# Finding the biaxial strain in the (010) plane that gives TaWN2 (Pmm2) a wanted density

Here we search for the biaxial strain in the (010) plane that gives TaWN2 (Pmm2) a density of 15.855 g/cm³, within 0.020 g/cm³, using MACE-MPA-0 in MACE 0.3.16. Keep in mind that runs can be done at -0.5, 0, +0.5 and +1 % and nowhere in between.

At -0.5 %, the first result is 15.885 g/cm³. So far the result is too high. We know that stretching a crystal usually lowers its density, so we move to +0.5 % and get 15.719 g/cm³. Since the target falls between the runs at -0.5 % and +0.5 %, the next run is at 0 %, in between: 15.805 g/cm³. The target of 15.855 g/cm³ lies between the results for -0.5 % and 0 %, yet both miss the tolerance. We therefore report -0.5 %, the closer one, with 15.885 g/cm³. Drawing a line between the two results, we would reach the target near -0.31 %.

The following table summarises each run in the order of calculation.

| strain (%) | density (g/cm³) |
|---|---|
| -0.5 | 15.885 |
| 0.5 | 15.719 |
| 0 | 15.805 |